This part of the data set asks which of 9 crystals of space group P-3m1 has a maximum zone-centre phonon frequency without LO shift of 750.5 cm⁻¹, within 20.0 cm⁻¹. The maximum zone-centre phonon frequency without LO shift is calculated for one candidate at a time with vdW-DF-cx in SIESTA. The search uses the mean atomic mass of each candidate, already known and given in this table.

```
candidate  mean atomic mass (u)
AlIn2N3                    49.8
AlIn2As3                   80.2
ScGaCu2O4                  38.2
YI                        107.9
AlIn2P3                    58.3
LiSbTe2                    96.0
YBr                        84.4
K2PdC2                     41.7
GaInCu2O4                  47.0
```

Among crystals of space group P-3m1, earlier results suggest that the maximum zone-centre phonon frequency without LO shift mostly falls as the mean atomic mass rises. The search uses this to choose the next candidate. LiSbTe2 is calculated first, with a result of 280.0 cm⁻¹. To bring the result up, the search picks a crystal with a lower mean atomic mass: AlIn2As3 (80.2 u). It gives 214.1 cm⁻¹. Against the rule of thumb, the result moved away from the target with AlIn2As3. The mean atomic mass does not account for everything, so the search goes on. To bring the result up, the search picks a crystal with a lower mean atomic mass: AlIn2N3 (49.8 u). It gives 604.1 cm⁻¹. A linear estimate from the last two results places the target near a mean atomic mass of 38.4 u. The closest remaining candidate is ScGaCu2O4, at 38.2 u. It gives 737.1 cm⁻¹. With 737.1 cm⁻¹, ScGaCu2O4 reaches the target of 750.5 cm⁻¹ after four runs.